The biaxial strain in the (10-10) plane required for a chosen volume per atom in Cd2AsI (R-3m)

Find the biaxial strain in the (10-10) plane for which the volume per atom of Cd2AsI (R-3m) is 25.772 Å³, to within 0.050 Å³. The volume per atom comes from PBEsol calculations in VASP. The available settings are -2, -1, 0, +1 and +2 %. There are no runs at any other setting.

The first run is at 0 % and gives 26.003 Å³.
We know that stretching a crystal usually gives it more volume. With the current value too high, that points to -1 %, and the run there gives 25.738 Å³.
Inside the tolerance. The search finishes after two runs.